Search over share of La replaced by Sc for LaP (rock salt). Target lattice parameter a: 5.502 Å ± 0.040 Å. Method PET-OMAD-S, program UPET. We can compute at 0, 25, 50, 75 and 100 %, and at no setting in between.

First run at 100 % gives 5.246 Å. Run one sat at the edge of the available settings and came out too low. With one side left to search, 75 % is next. Result: 5.485 Å. That meets the target of 5.502 Å within tolerance. Search closed after two runs.